# Search among crystals of space group R-3m for a given density

To find which of 11 crystals of space group R-3m has a density of 3.681 g/cm³ within 0.300 g/cm³, I calculated the candidates one by one using GPAW 26.7.0 at the PBE level. The following table gives the known mean atomic mass for every candidate.

| candidate | mean atomic mass (u) |
|---|---|
| CsRbI2 | 118.04 |
| CoPdO2 | 49.34 |
| ScAgO2 | 46.21 |
| LiY3Ag2Pd2 | 87.78 |
| MnCdO2 | 49.84 |
| Zr2V3Zn | 66.78 |
| HfTaO4 | 70.57 |
| NaYF4 | 31.31 |
| Li4AsCl | 23.02 |
| Pb2SeS | 131.36 |
| TaNb | 136.93 |

The choice was guided by earlier results for crystals of space group R-3m, in which a higher mean atomic mass mostly came with a higher density.

I began with Li4AsCl, which gave 1.927 g/cm³.

To bring the value up, I chose CoPdO2, whose mean atomic mass is higher at 49.34 u. Its result was 7.713 g/cm³.

From the last two results, a linear estimate pointed to a mean atomic mass of about 31.00 u. Among the remaining candidates, NaYF4 was closest, with 31.31 u, and its result was 3.632 g/cm³.

With this result inside the tolerance, this crystal is the one sought, found after three runs.